# CoNiPdRu (Pmmm): adjusting the biaxial strain in the (001) plane to reach a given maximum atomic spin moment

In this exercise we ask at which biaxial strain in the (001) plane the maximum atomic spin moment of CoNiPdRu (Pmmm) reaches 1.808 μB, within 0.007 μB. We answer the question with PBEsol calculations in FLEUR. The structures entering these calculations come from an earlier relaxation with PBE. Only -3, -1.5, 0, +1.5 and +3 % are available as settings for the runs, and any answer must be chosen from among them.

As a starting point we take +1.5 %, and the result is 1.884 μB. The value lies above the target. Since one run does not show the direction, we try +3 % next, which gives 1.905 μB. A straight line through the last two runs reaches the target at about −3.9 %. The nearest available setting is −3 %, and it gives 1.757 μB. If we draw a straight line through the two most recent results, it meets the target near −0.9 %. We therefore run at −1.5 %, the closest setting we can use, and get 1.804 μB. This lies within the tolerance of the target, so the search ends here.

For reference, all of these runs are collected in the following table in the order they were made.

```
strain (%)  max. spin moment of an atom (μB)
1.5                                    1.884
3                                      1.905
−3                                     1.757
−1.5                                   1.804
```